We looked for a crystal among 11 crystals of four elements whose maximum zone-centre phonon frequency without LO shift is 585.5 cm⁻¹, within 20.0 cm⁻¹, calculating one candidate at a time using PET-OMat-S in UPET. The candidates are listed below together with their mean atomic mass, which was already available.

| candidate | structure | mean atomic mass (u) |
|---|---|---|
| LiMgPtSn | F-43m | 86.3 |
| Al2In2Sb3As | Imm2 | 90.5 |
| ZrTiPb2S6 | Amm2 | 74.6 |
| ZrTiIrMo | F-43m | 106.8 |
| YNi2P2C | I4/mmm | 46.7 |
| HfTiNb2Si4 | Pm | 65.6 |
| HfMo2CN2 | P3m1 | 68.4 |
| Mg5HgTe5S | Cm | 82.7 |
| YScInN3 | Cm | 48.5 |
| CdHgSnSe3 | P3m1 | 111.4 |
| MgCd3SeS3 | R3m | 67.1 |

Earlier results for crystals of four elements show that those with a higher mean atomic mass mostly have a lower maximum zone-centre phonon frequency without LO shift. This guides the choice of the next candidate.

1. The first candidate is Mg5HgTe5S, whose maximum zone-centre phonon frequency without LO shift comes out at 296.2 cm⁻¹.
2. Since the value is too low, the next candidate should have a lower mean atomic mass. That is HfTiNb2Si4, at 65.6 u, and it yields 439.8 cm⁻¹.
3. Drawing a straight line through the two most recent results gives a mean atomic mass of roughly 48.2 u. Among those left, YScInN3 (48.5 u) is nearest, and its result is 585.3 cm⁻¹.

The search is finished: this is the crystal that was sought, found after three runs.